Finding a target electron affinity among films with (001) faces

Using PBE in SIESTA 5.4.2, we calculate the electron affinity of 13 films with (001) faces one at a time until one reaches 2.9 eV, within 0.1 eV.

Previous calculations supply the band gap for all candidates, which the table shows.

```json
[
  {"candidate": "BaAgO2(001)", "crystal structure": "–", "film": "9 Å, Ba at the surface", "band gap (eV)": 0.731},
  {"candidate": "Ge(001)", "crystal structure": "P4_32_12", "film": "5.3 Å, H-capped", "band gap (eV)": 1.888},
  {"candidate": "TiO2(001)", "crystal structure": "–", "film": "7 Å, O at the surface", "band gap (eV)": 1.625},
  {"candidate": "Al2O3(001)", "crystal structure": "C2/m", "film": "22.0 Å", "band gap (eV)": 2.812},
  {"candidate": "YTaO4(001)", "crystal structure": "P2_1/c", "film": "7.5 Å", "band gap (eV)": 3.918},
  {"candidate": "LaNbO4(001)", "crystal structure": "I4_1/a", "film": "11.7 Å", "band gap (eV)": 3.813},
  {"candidate": "ScInO3(001)", "crystal structure": "C2/m", "film": "13.1 Å", "band gap (eV)": 2.410},
  {"candidate": "MgTa2O6(001)", "crystal structure": "P4_2/mnm", "film": "4.6 Å", "band gap (eV)": 1.629},
  {"candidate": "Si2Ge(001)", "crystal structure": "C2/m", "film": "10.1 Å, H-capped", "band gap (eV)": 1.323},
  {"candidate": "Si3Ge(001)", "crystal structure": "Cmcm", "film": "3.9 Å, H-capped", "band gap (eV)": 2.189},
  {"candidate": "TiCu4S4(001)", "crystal structure": "I-42m", "film": "21.4 Å", "band gap (eV)": 1.026},
  {"candidate": "BaI2(001)", "crystal structure": "Pnma", "film": "21.7 Å", "band gap (eV)": 3.845},
  {"candidate": "GeSnO4(001)", "crystal structure": "P2_1/c", "film": "7.7 Å", "band gap (eV)": 1.008}
]
```

Among films with (001) faces, a larger band gap mostly goes with a smaller electron affinity, according to earlier results. This guides our next pick. First we calculate BaAgO2(001), which gives an electron affinity of 3.2 eV. That is too high, so we turn to a crystal with a larger band gap: GeSnO4(001), with 1.008 eV. It gives 6.0 eV. Contrary to the rule of thumb, GeSnO4(001) takes us further from the target. Clearly, the band gap is not all that counts. Since the value lies above the target, we move to a larger band gap and take LaNbO4(001), at 3.813 eV. It yields 2.9 eV. This crystal meets the requirement, and we end the search.